Candidates among crystals of space group Pm-3m for a wanted Young's modulus

I looked for a Young's modulus of 81.30 GPa, within 10.00 GPa, among 11 crystals of space group Pm-3m. Each candidate was calculated in turn, using PET-OMat-S in UPET.

The table lists the volume per atom of every candidate. These values come from earlier calculations.

```
candidate  volume per atom (Å³)
Cr3GaN                     11.2
Zr3TaC4                    12.5
Mg3PH3                     16.0
NbCo2Ag                    14.2
Hf3SiN4                    11.5
Nb4CN3                     11.2
CoW15                      15.9
As                         20.4
Mn4C                       10.8
Ni3HgC                     11.6
ScHfCo2                    15.6
```

Earlier results for crystals of space group Pm-3m show that those with a larger volume per atom mostly have a lower Young's modulus. I used that to pick the next candidate. I started with Hf3SiN4, which gave 243.78 GPa. Too high. Next was Mg3PH3, with a larger volume per atom of 16.0 Å³. The result was 91.05 GPa. The answer is Mg3PH3, with 91.05 GPa. I needed two runs in total.